We have 13 crystals of space group R-3 and want one with an elastic constant C13 of 153.69 GPa, give or take 6.00 GPa. The elastic constant C13 is calculated with PET-OMat-S+D3(BJ), using UPET, for one crystal at a time. The table below lists the mean nearest-neighbour distance of each candidate, taken from earlier calculations.

| candidate | mean nearest-neighbour distance (Å) |
|---|---|
| Al6TeO12 | 1.88 |
| BiSbI6 | 3.04 |
| HgSnS3 | 2.51 |
| HfSn2S6 | 2.57 |
| LuScB2S6 | 1.97 |
| Al6MoO12 | 1.87 |
| ZnSnS3 | 2.33 |
| LaScB2S6 | 1.99 |
| ScInB2S6 | 1.96 |
| Cu2GeCl6 | 2.23 |
| Na2MoSnO6 | 2.02 |
| YScB2S6 | 1.98 |
| Na2SnTeO6 | 2.02 |

The search is guided by a trend seen in earlier results for crystals of space group R-3, where a larger mean nearest-neighbour distance mostly goes with a lower elastic constant C13. The search starts at Al6MoO12, and the elastic constant C13 we obtain is 162.21 GPa. Too high. We therefore choose ScInB2S6, with a larger mean nearest-neighbour distance of 1.96 Å, and obtain 53.27 GPa. A linear estimate from the last two results points to a mean nearest-neighbour distance near 1.88 Å. The closest remaining candidate is Al6TeO12 (1.88 Å), which gives 156.86 GPa. So this crystal fits the target within the tolerance, and we stop here.